# Selecting among crystals that contain gallium by transverse speed of sound

The task is to find which of 10 crystals that contain gallium has a transverse speed of sound of 2.04 km/s, within 0.05 km/s. The transverse speed of sound is computed with CHGNet 0.3.0 in the chgnet package, one candidate at a time. Previous calculations provide the mean nearest-neighbour distance for every candidate:

```
candidate        structure  mean nearest-neighbour distance (Å)
GaP                   R-3m                                2.360
GaP               wurtzite                                2.381
GaInCu2W4O16            C2                                1.921
Ga3InAs4             P-43m                                2.529
GaNi3           Cu3Au type                                2.527
Ga2Au         antifluorite                                2.689
GaSb              wurtzite                                2.687
GaPt3           Cu3Au type                                2.790
GaInN2              Pmn2_1                                2.012
GaAs              wurtzite                                2.472
```

Earlier results for crystals that contain gallium show that those with a larger mean nearest-neighbour distance mostly have a lower transverse speed of sound. We use this to guide the choice of the next candidate.

The calculation for GaInN2, our first candidate, returns 2.58 km/s.

Since the value is too high, the next choice is GaP (R-3m), whose mean nearest-neighbour distance of 2.360 Å is larger. It yields 2.04 km/s.

This crystal falls within the tolerance of the target, so the search ends with it.